Calculations with LDA in VASP were used to determine the biaxial strain in the (10-10) plane for which Li3N (P6_3/mmc) reaches a mean nearest-neighbour distance of 2.013 Å, within 0.001 Å. The available runs are restricted to 0, +0.75, +1.5 and +2.25 %, and intermediate settings were not computed.

At 0 %, the starting point, the result is 2.007 Å. It is known that stretching a crystal usually moves its atoms apart. As the value so far is too low, the search turned to +0.75 %, where the result was 2.013 Å. That is close enough to the target, 2.013 Å, and the search stops here after two runs.